Using MACE 0.3.16 with MACE-MPA-0, we calculate the change in volume per atom of 11 point defects in crystals that contain oxygen one at a time, until one reaches 15.017 % within 0.600 %. The table below lists the distance to the site's neighbours for each candidate, as known from earlier calculations.

| candidate | crystal structure | defect | mean distance to neighbours (Å) |
|---|---|---|---|
| K2MoO4 | spinel | 12.5% V | 1.76 |
| SnO2 | rutile | 12.5% As | 2.45 |
| Cu2O | Pn-3m | P-doped, cell of 48 atoms | 1.98 |
| MgTiB2O6 | R-3 | 14.3% Cu | 2.17 |
| OsO2 | P4_2/mnm | P-doped, cell of 24 atoms | 2.10 |
| MgAl2O4 | spinel | Zn-doped, cell of 56 atoms | 2.10 |
| YMn2O4 | C2/c | 25% Fe | 1.98 |
| MgCd3O4 | Amm2 | Sb-doped, cell of 32 atoms | 2.16 |
| LiTaO3 | R3c | W-doped, cell of 40 atoms | 2.01 |
| Mn3BiO8 | R-3m | F-doped, cell of 24 atoms | 2.12 |
| Cr2CoO4 | spinel | Mn-doped, cell of 28 atoms | 2.04 |

The choice is guided by earlier results for point defects in crystals that contain oxygen: where the distance to the site's neighbours is larger, the change in volume per atom is mostly larger as well. We start with P-doped Cu2O, which gives −0.194 %. With the result too low, we turn to MgTiB2O6 with 14.3% Cu, which has a larger distance to the site's neighbours (2.17 Å). Result: 0.192 %. Since the result falls short, the next pick has a larger distance to the site's neighbours: SnO2 with 12.5% As at 2.45 Å, yielding 16.581 %. In short, no crystal was found for the target of 15.017 % after three runs. Judging by the results and the search rule, the distance to the site's neighbours should lie between 2.17 Å and 2.45 Å, and no candidate left untried lies there. The closest so far is SnO2 with 12.5% As's 16.581 %.